The hunt through films with (010) faces for a given ionisation energy

Among 13 films with (010) faces, we look for one whose ionisation energy is 6.0 eV, give or take 0.1 eV, using PBEsol in Quantum ESPRESSO 7.5 to calculate one candidate after another.

Earlier calculations supply one number per candidate, the band gap:

```
candidate        crystal structure    film  band gap (eV)
MgZn2O3(010)                  Imm2  19.4 Å          1.512
La3YO6(010)                     Cm   5.8 Å          2.578
LaBO3(010)                    Pnma  10.2 Å          3.707
Zn2SiO4(010)                  Pbam   4.7 Å          1.750
Si2N2O(010)                 Cmc2_1   5.5 Å          2.642
CaCdS2O8(010)                 Amm2   6.9 Å          3.860
Ge2SnTe2Se(010)                 Cm   6.3 Å          0.261
ZnCd3Se2S2(010)                 Cm   6.2 Å          1.974
NbAlO4(010)               P2_12_12   9.9 Å          2.377
Cd3HgTe4(010)                   Cm   9.2 Å          1.359
Ti2N2O(010)                     Cc  10.2 Å          1.653
GaIn3N4(010)                    Cm   8.6 Å          0.557
Al3In2As4P(010)               Imm2   4.1 Å          1.590
```

The search is guided by earlier results for films with (010) faces, in which a larger band gap usually came with a higher ionisation energy.

Calculated first, GaIn3N4(010) yields an ionisation energy of 5.5 eV. The result lies below the target. We move to a crystal with a larger band gap, Cd3HgTe4(010) (1.359 eV), and get 5.3 eV. The value for Cd3HgTe4(010) moves the wrong way, showing that more than band gap matters. The search carries on. Since the result is too low, the search turns to ZnCd3Se2S2(010), whose band gap is larger at 1.974 eV. Its result is 6.0 eV. The value lies within the tolerance, which makes this crystal the answer to the search.